### Finding the biaxial strain in the (100) plane that gives NbCoRuMo (Pmmm) the wanted density

At which biaxial strain in the (100) plane does the density of NbCoRuMo (Pmmm) come to 10.331 g/cm³, within 0.008 g/cm³? We answer this with calculations using PBEsol in GPAW 26.7.0. Only the settings -1, -0.5, 0, +0.5 and +1 % were available for the calculations.

At 0 %, the first calculation gives 10.373 g/cm³. The value so far is too high. Since stretching a crystal usually lowers its density, the next setting should lie on the side that corrects this, so we try +0.5 %, which gives 10.333 g/cm³. The result is within the tolerance, so the search is complete after two runs in total.